Thickness of a film with (10-10) faces and the mean nearest-neighbour distance of AlInCu2O4 (P-3m1)

We seek the thickness of a film with (10-10) faces at which AlInCu2O4 (P-3m1) has a mean nearest-neighbour distance of 1.8994 Å, within 0.0010 Å. The answer comes from MACE-MPA-0 calculations in MACE 0.3.16. We can compute results at 5.3, 8, 10.6 and 13.3 Å, and at no other setting.

We start at 10.6 Å. The result is 1.9026 Å. This lies above the target. To learn which way to go, a second run follows at 8 Å. It yields 1.8997 Å. This matches the target within the tolerance, so the search ends after two runs.